### Finding the right biaxial strain in the (0001) plane for a target minimum direct gap in MoSe2 (R3m)

My question here is simple: what biaxial strain in the (0001) plane brings the minimum direct gap of MoSe2 (R3m) to 1.62 eV, give or take 0.01 eV? To find out, I ran PBE+D3(BJ) calculations in GPAW. I could only run the calculations at -1, 0, +1 and +2 %, so the answer has to come from those settings.

I started at 0 % and got 1.52 eV.

The result is too low, and I do not yet know which way to turn. At −1 %, I get 1.62 eV.

This falls within the tolerance, and I stopped there.